I used r2SCAN in VASP 6.6.1 to find which of 14 crystals that contain indium reaches an effective hole mass of 0.44 mₑ. The tolerance was 0.03 mₑ, and each run covered one candidate.

Earlier calculations give the band gap of each candidate. Here they are:

| candidate | band gap (eV) |
|---|---|
| In6AsP5 (C222) | 0.866 |
| GdInN2 (R-3m) | 1.524 |
| AlGa2In2As3P2 (Cm) | 1.049 |
| InAsS4 (I-4) | 2.273 |
| Sc4GaIn3N8 (Pm) | 1.523 |
| Sc6GaInN8 (C2) | 1.261 |
| AlIn4BN6 (P3m1) | 0.398 |
| GaIn4BAs3P3 (Cm) | 0.560 |
| Al2InAs2P (I-4m2) | 1.700 |
| InBN2 (R3m) | 1.178 |
| GaIn5As3P3 (Cm) | 0.603 |
| Ga5InAs5P (P1) | 0.802 |
| In3BN4 (Pm) | 0.457 |
| Al5InN6 (P2/m) | 4.200 |

Earlier results tell us something about crystals that contain indium. When the band gap is larger, the effective hole mass is mostly larger too. I relied on that.

The search began with In3BN4. That gives 0.17 mₑ.

This falls short. Sc6GaInN8 has a larger band gap, 1.261 eV, so I tried it next. It gives 0.59 mₑ.

A straight line through the last two points suggests a band gap of about 0.974 eV. So I took AlGa2In2As3P2, at 1.049 eV, the closest remaining match. That gives 0.18 mₑ.

Too low, so I picked InBN2, whose band gap is larger at 1.178 eV. Its result is 0.36 mₑ.

I stopped the search after four runs without a match. We were aiming for 0.44 mₑ. The results and the search rule put the wanted band gap between 1.178 eV and 1.261 eV. No candidate left untried has a band gap in that window. The closest was InBN2, with 0.36 mₑ.